The maximum gap near the Fermi level of point defects in crystals that contain silicon and the search for a given value

The question was which of 11 point defects in crystals that contain silicon has a maximum gap near the Fermi level of 2.71 eV, within 0.10 eV. The maximum gap near the Fermi level had to be calculated with PBEsol in the unnamed plane-wave code for one candidate at a time. For each candidate, the distance to the site's neighbours has been calculated previously and is given in the following table.

```json
[
  {"candidate": "SiGe4SnN8", "crystal structure": "I-4", "defect": "In-doped, cell of 28 atoms", "mean distance to neighbours (Å)": 2.10},
  {"candidate": "TiSiO4", "crystal structure": "P2", "defect": "N-doped, cell of 36 atoms", "mean distance to neighbours (Å)": 1.88},
  {"candidate": "ZnCdSi2As4", "crystal structure": "I-4", "defect": "Tl-doped, cell of 40 atoms", "mean distance to neighbours (Å)": 2.69},
  {"candidate": "MgSiO3", "crystal structure": "Pnma", "defect": "As-doped, cell of 40 atoms", "mean distance to neighbours (Å)": 2.30},
  {"candidate": "Si2CO6", "crystal structure": "C2", "defect": "25% B", "mean distance to neighbours (Å)": 1.45},
  {"candidate": "SiGeO4", "crystal structure": "C2", "defect": "Bi-doped, cell of 36 atoms", "mean distance to neighbours (Å)": 2.11},
  {"candidate": "Sr3Si2Sb4", "crystal structure": "C2/c", "defect": "Se-doped, cell of 36 atoms", "mean distance to neighbours (Å)": 2.41},
  {"candidate": "MgCu2SiS4", "crystal structure": "Pmn2_1", "defect": "Ga-doped, cell of 32 atoms", "mean distance to neighbours (Å)": 2.27},
  {"candidate": "SrSiO3", "crystal structure": "cubic perovskite", "defect": "Bi-doped, cell of 40 atoms", "mean distance to neighbours (Å)": 2.58},
  {"candidate": "ZnAg2SiTe4", "crystal structure": "I-4", "defect": "Ga-doped, cell of 40 atoms", "mean distance to neighbours (Å)": 2.62},
  {"candidate": "Si2Ge", "crystal structure": "Cm", "defect": "As-doped, cell of 24 atoms", "mean distance to neighbours (Å)": 2.45}
]
```

Earlier results for point defects in crystals that contain silicon show that those with a larger distance to the site's neighbours mostly have a smaller maximum gap near the Fermi level. I used this to guide the choice of candidates.

I began with Se-doped Sr3Si2Sb4, whose maximum gap near the Fermi level came out as 0.40 eV. The result being too low, the next candidate was N-doped TiSiO4, which has a smaller distance to the site's neighbours (1.88 Å). It gave 2.70 eV. That result identifies the crystal I was looking for, and no further candidates were examined.